The aim here is to find the pressure at which the volume per atom of Fe3Pt (Cu3Au type) comes to 12.62 Å³, within 0.04 Å³. Each step is a PBE calculation run in VASP 6.6.1. Since calculations could be done at 0, 3, 6, 9 and 12 GPa only, the question must be answered among these values.

We begin at 0 GPa and obtain 13.00 Å³.

3 GPa is the next choice: the value is too high, and pressure lowers the volume per atom. It yields 12.80 Å³.

Fitting a straight line to the last two runs puts the target at about 5.7 GPa. We take 6 GPa, as close as we can get, and find 12.62 Å³.

The run at 6 GPa gives 12.62 Å³ and so meets the target. In total we needed three runs.